Picking out one of the crystals of space group F-43m by its Fermi velocity

The question is which of 11 crystals of space group F-43m has a Fermi velocity of 5.98 ×10⁵ m/s, within 0.30 ×10⁵ m/s. We calculate the Fermi velocity with LDA in SIESTA, one candidate at a time.

The table below lists the mean nearest-neighbour distance for every candidate, taken from earlier calculations.

```
candidate  mean nearest-neighbour distance (Å)
CuAgPtSn                                  2.73
InCoNiCu                                  2.53
Li2CuGe                                   2.53
Li2CuSn                                   2.66
Cu2AuSb                                   2.75
InNi2Cu                                   2.52
Li2InAg                                   2.77
LiMgPtSn                                  2.76
InCoCuAu                                  2.65
Li2CuPb                                   2.72
Ni2CuAg                                   2.48
```

For crystals of space group F-43m, the mean nearest-neighbour distance and the Fermi velocity have mostly risen together in earlier results: a larger mean nearest-neighbour distance, a higher Fermi velocity. That tells us where to look next.

1. The first candidate is Ni2CuAg, which gives 1.59 ×10⁵ m/s.
2. The value is below the target, so we move to Li2CuSn, with its larger mean nearest-neighbour distance of 2.66 Å. It gives 10.38 ×10⁵ m/s.
3. The result is above the target, so we pick a crystal with a smaller mean nearest-neighbour distance, namely InNi2Cu at 2.52 Å, and get 5.92 ×10⁵ m/s.

With 5.92 ×10⁵ m/s, InNi2Cu is within the tolerance, and we can stop after three runs.